**Screening crystals that contain lanthanum for a target formation energy**

This memo reports a search among 15 crystals that contain lanthanum for one with a formation energy of -3.6647 eV/atom, to within 0.1000 eV/atom. Candidates are calculated one after another with r2SCAN using the unnamed plane-wave code.

From earlier calculations, the mean nearest-neighbour distance of each candidate is:

| candidate | structure | mean nearest-neighbour distance (Å) |
|---|---|---|
| LaFeSi | P4/nmm | 2.5410 |
| La2ScTiO6 | I4/m | 2.1097 |
| LaHS | P4/nmm | 2.6555 |
| CaLaRu2O6 | Fm-3m | 2.1261 |
| La2Ti3AuSi4 | P-4m2 | 2.6939 |
| LaPd2As2 | P4/mmm | 2.7063 |
| LaYSc2O6 | P4/mmm | 2.1652 |
| La2YSc3O9 | P4/mmm | 2.1723 |
| La2O3 | Ia-3 | 2.4204 |
| LaPd3 | Cu3Au type | 2.9706 |
| Ba2LaTaO6 | C2/m | 2.1798 |
| La4MgZn3 | Im-3m | 3.2934 |
| La4InGe4Sn | P4/m | 2.8875 |
| La4O | Pm-3m | 2.8167 |
| KLaHf2O6 | I-42m | 2.1873 |

Guided by earlier results for crystals that contain lanthanum, where a larger mean nearest-neighbour distance mostly came with a higher formation energy, the search picks candidates accordingly.

1. La2Ti3AuSi4 was calculated first and gives -0.7318 eV/atom.
2. The value is above target. A smaller mean nearest-neighbour distance should help, so La2ScTiO6 (mean nearest-neighbour distance 2.1097 Å) was run next and gives -3.6342 eV/atom.

That matches the target of -3.6647 eV/atom, and the search ends after two runs.